Goal: a density of 4.7 g/cm³, within 0.2 g/cm³, among 11 crystals of space group Cmmm. Method PBE, program VASP 6.6.1, one crystal per run. Table of candidates with mean atomic mass, known in advance:

```
candidate  mean atomic mass (u)
Cd4Se                     105.7
Ga2O                       51.8
Ca3As2                     54.0
TaCl2F                     67.7
Si3Sn4                     79.9
KZrF4                      34.4
BaSi2C2                    43.5
K2H                        26.4
AlB2H2                     10.1
AlIn3N4                    53.4
Ta2AlN2                    83.4
```

Earlier results for crystals of space group Cmmm show that a higher mean atomic mass mostly goes with a higher density. This guides the choice of candidates here. TaCl2F first. Result 6.0 g/cm³. Too high, so the search moves to a lower mean atomic mass. AlIn3N4, with 53.4 u, gives 7.4 g/cm³. Away from the target with AlIn3N4, contrary to what mean atomic mass suggested. Continuing the search. Since the last result is too high, KZrF4 is chosen next for its lower mean atomic mass of 34.4 u. The calculation gives 3.0 g/cm³. Linear estimate: mean atomic mass about 41.7 u. Closest remaining candidate BaSi2C2 (43.5 u): 3.6 g/cm³. To bring the result up, Ga2O is calculated next, with a higher mean atomic mass of 51.8 u. It gives 4.6 g/cm³. That meets the target of 4.7 g/cm³, so this crystal is the one looked for. Stopped after five runs.